## Identifying a crystal with a target ionisation energy among films with (11-20) faces that contain phosphorus

The task was to identify which of 9 films with (11-20) faces that contain phosphorus has an ionisation energy of 5.929 eV within 0.020 eV. The ionisation energy was computed successively for individual candidates with LDA in GPAW. As a starting point, the table below lists the band gap of each candidate as obtained in earlier calculations.

| candidate | crystal structure | film | band gap (eV) |
|---|---|---|---|
| GaP(11-20) | wurtzite | 9.6 Å | 1.49 |
| Al2AsP(11-20) | P3m1 | 5.9 Å | 1.05 |
| AlInAsP(11-20) | R3m | 10.1 Å | 0.82 |
| AlP(11-20) | wurtzite | 9.6 Å | 1.81 |
| BaCuP(11-20) | P6_3/mmc | 4.1 Å | 0.74 |
| ZnCdPF(11-20) | P-6m2 | 4.0 Å | 1.59 |
| AlInSbP(11-20) | R3m | 4.2 Å | 1.64 |
| Al2GaAsP2(11-20) | P3m1 | 3.9 Å | 1.93 |
| Ga2AsP(11-20) | R3m | 5.9 Å | 0.19 |

Among films with (11-20) faces that contain phosphorus, a larger band gap has mostly been found together with a higher ionisation energy in earlier results, and the selection of candidates was guided accordingly. For Ga2AsP(11-20), the first candidate, the calculation yields 5.376 eV. To raise the result, we selected a crystal with a larger band gap: BaCuP(11-20), at 0.74 eV. Its calculation yields 3.014 eV. The value for BaCuP(11-20) departs further from the target, against the expected trend, so the band gap evidently does not determine the outcome alone. Since the result is too low, Al2GaAsP2(11-20), whose band gap is larger at 1.93 eV, was calculated next, giving 5.941 eV. The result for Al2GaAsP2(11-20), 5.941 eV, lies within the tolerance, and the search ends after three runs.